Using SevenNet-l3i5 as run in SevenNet, calculations are performed for Al2Ga4P3N3 (P3m1) at several values of the pressure until its lattice parameter a lies within 0.0060 Å of 3.4956 Å. Only the settings 0, 3, 6 and 9 GPa are available for the runs.

At 6 GPa, the first run gives a value of 3.4567 Å.

So far the value is too low. Since pressure usually shortens the lattice parameters, the next setting should lie on the side that corrects this, and 3 GPa was chosen. It gave 3.4975 Å.

This is close enough to the target to end the search, which took two runs in total.